For Ba3Zr2HfO9 (Cmmm), the volume per atom is to be brought to 13.9 Å³, within 0.1 Å³, by choosing the biaxial strain in the (001) plane. Calculations with PET-OMAD-S in UPET at different settings settle the question. Here the available settings are -3, -1.5, 0, +1.5 and +3 %, and results exist for no others.

We begin at 0 % and obtain 14.5 Å³.
The result up to now is too high. It is known that stretching a crystal usually gives it more volume, so the setting should be changed in that sense, and we therefore try -3 %, obtaining 13.9 Å³.
With this result inside the tolerance, the search is finished.